Search among crystals that contain rubidium for a target longitudinal speed of sound

Sought: one of 9 crystals that contain rubidium with a longitudinal speed of sound of 2.116 km/s, within 0.060 km/s. Candidates are calculated one at a time with PET-MAD-S 1.6 in UPET.

Each candidate is listed with its known mean atomic mass:

```
candidate     structure  mean atomic mass (u)
CsRbNa2Be2F8         P3                 31.03
Cs2Rb2PBr          R-3m                 91.27
RbNaMg2F6        P4/mmm                 27.11
Rb4ZnP2            R-3m                 67.03
Rb2PtCl6          Fm-3m                 64.30
RbTe2Se6           R-3m                 90.50
Rb2KAu3Sb2         R-3m                130.56
CsRbHfF6           P3m1                 56.76
Rb2PtI6           Fm-3m                125.27
```

For crystals that contain rubidium, earlier results link a higher mean atomic mass to a lower longitudinal speed of sound in most cases. The choice follows this rule.

The first candidate is Rb4ZnP2, with a longitudinal speed of sound of 2.944 km/s. The value lies above the target, so RbTe2Se6 is chosen for its higher mean atomic mass, 90.50 u. It yields 2.562 km/s. Following a linear estimate, the target should lie at a mean atomic mass of about 117.90 u. No remaining crystal is closer to this than Rb2PtI6, at 125.27 u. Its result is 1.930 km/s. The result lies below the target, so Cs2Rb2PBr is tried next, as its mean atomic mass is lower (91.27 u). It gives 2.124 km/s. This is within the tolerance, and the search stops at this crystal after four runs.